### The ionisation energy of films that contain zinc: a search for a target value

Out of 14 films that contain zinc, we look for a crystal whose ionisation energy comes to 6.26 eV, allowing 0.06 eV. Its ionisation energy is computed candidate by candidate with HSE06@PBE in GPAW 26.7.0. Before these calculations, the crystal structures had been relaxed with a different method, namely PBEsol. The table below lists, for each candidate, the band gap obtained in earlier calculations.

```
candidate         crystal structure                    film  band gap (eV)
MgZnHgTe3(11-20)               P3m1                   9.0 Å            2.2
MgZnO2(11-20)                  R-3m                   6.0 Å            2.8
Mg2ZnS3(11-20)                P-3m1                   7.3 Å            2.7
ZnCdSeS(11-20)                  R3m                  10.0 Å            2.5
Zn2TeS(11-20)                  P3m1                   8.1 Å            2.9
ZnCd2SeS2(010)                 Imm2                  12.2 Å            2.4
ZnSe(110)               zinc blende                  10.0 Å            2.8
ZnS(110)                zinc blende                  15.1 Å            3.5
Zn6Te5Se(100)                    C2                  19.1 Å            2.3
ZnGeO3(11-20)                   R-3                   7.5 Å            3.7
Zn2CdSe3(10-10)              P6_3mc                   7.1 Å            2.4
Mg3Zn2O5(110)                     –  7 Å, Zn at the surface            2.6
Zn3Te2S(11-20)                 P3m1                   8.3 Å            2.7
ZnCdTe2(11-20)                  R3m                   8.9 Å            2.4
```

For films that contain zinc, earlier results suggest that the band gap and the ionisation energy tend to rise together: a larger band gap mostly comes with a higher ionisation energy. This guides the choice of candidates.

Our first calculation is for Mg3Zn2O5(110), and it returns an ionisation energy of 7.10 eV. Being above the target, the result points toward a smaller band gap, so we calculate MgZnHgTe3(11-20) (2.2 eV) and find 5.75 eV. Being below the target, the result points toward a larger band gap, so we calculate ZnCdSeS(11-20) (2.5 eV) and find 6.31 eV. This is within the tolerance around the target of 6.26 eV, so the crystal sought has been found.